The in-plane stress of Ni2Cu3 (C2/m) depends on the biaxial strain in the (001) plane. Using PBE in SIESTA 5.4.2, we search for the setting that brings it to 2.0 GPa, within 0.4 GPa. Each run must use one of the following settings: -2, -1, +1 and +2 %.

A first calculation is made at -1 %. The result is -2.2 GPa. The value obtained so far is too low. Since more stretching needs more tensile stress, the next run uses +1 %, which gives 2.1 GPa. This agrees with the target of 2.0 GPa within the tolerance, which concludes the search after two runs. If one interpolates between the runs, the value 2.0 GPa itself corresponds to a setting of about +0.95 %.